## Finding the biaxial strain in the (001) plane that gives WMoO6 (P4/n) the wanted band gap

At which biaxial strain in the (001) plane does the band gap of WMoO6 (P4/n) reach 0.40 eV, within 0.02 eV? I answer this question with PBE calculations in VASP. I can only run the calculation at the following settings: 0, +0.5, +1 and +1.5 %.

A run at 0 % comes first, and it yields 0.53 eV.
At the extreme setting I started from, the result was too high. With just one direction left open, +1 % is next, and it gives 0.26 eV.
A straight line through the last two runs reaches the target at about +0.48 %. The nearest setting available is +0.5 %, which gives 0.41 eV.
That is close enough to the target of 0.40 eV, and I stop after three runs.